Adjustment of pressure to set the transverse speed of sound of TiAlCu2 (Heusler)

The transverse speed of sound of TiAlCu2 (Heusler) was to be brought to 3.299 km/s, within 0.010 km/s, by choice of the pressure. The runs used PBEsol in VASP. No runs were possible between or beyond the listed settings, which were 0, 4, 8 and 16 GPa.

A first run at 0 GPa gave 3.184 km/s.

With the first run already at the end of the available settings and its result too low, only one side was left to search. The run at 8 GPa followed and gave 3.338 km/s.

The results at 0 GPa and 8 GPa bracketed the target. A run at 4 GPa, between them, gave 3.267 km/s.

No setting met the tolerance. The target of 3.299 km/s lay between the results for the neighbouring settings 4 GPa and 8 GPa, but neither was close enough. The closer of the two was 4 GPa, with 3.267 km/s. A straight line between the two results reached the target at about 5.8 GPa.